**Step by step: screening crystals that contain barium for their elastic constant C11**

The task is to pick, from 12 crystals that contain barium, the one whose elastic constant C11 is 71.85 GPa within 3.00 GPa. We work through the candidates one by one, using PBE+D3(BJ) in CP2K 2026.2.

Earlier calculations give the mean nearest-neighbour distance for every candidate, as shown in the following table.

| candidate | mean nearest-neighbour distance (Å) |
|---|---|
| BaSi2 (P6/mmm) | 2.72 |
| BaBiS2Br (I4mm) | 2.95 |
| Ba3Si2 (P4_32_12) | 3.00 |
| BaHgO2 (R-3m) | 2.18 |
| BaBiSe2Br (I4mm) | 3.06 |
| BaO (rock salt) | 2.80 |
| Ba3PbO (Pm-3m) | 2.99 |
| BaAlSi (P-6m2) | 2.83 |
| Ba3Si (P6_3/mcm) | 3.22 |
| K2BaS2 (P-3m1) | 3.10 |
| Ba3Ge2 (P4_32_12) | 3.12 |
| BaAlGe (P-6m2) | 2.88 |

Among crystals that contain barium, earlier results show that the elastic constant C11 is mostly lower when the mean nearest-neighbour distance is larger. This guides our choice of candidate.

First up is Ba3Ge2, for which we obtain 49.63 GPa. Since the value falls short, we look for a smaller mean nearest-neighbour distance. Ba3PbO has 2.99 Å, and its result is 70.43 GPa. We are now close enough to the target of 71.85 GPa, and this crystal is the one we wanted.